In search of the right share of Al replaced by In: the band gap of GaAlN2 (P3m1)

At which share of Al replaced by In does the band gap of GaAlN2 (P3m1) reach 2.1 eV, within 0.1 eV? Calculations with PBEsol in the unnamed plane-wave code are used to answer this question. Calculations are available only at the following settings: 0, 33.3, 66.7 and 100 %.

A first calculation at 66.7 % yields 1.2 eV. The result is too low. To learn which way the value moves, a second calculation is made at 0 %, which returns 2.8 eV. On a linear estimate from the last two runs, the target lies near 29 %. The nearest setting on offer is 33.3 %, with a result of 2.1 eV. That is close enough to the target of 2.1 eV, so the search stops after three runs.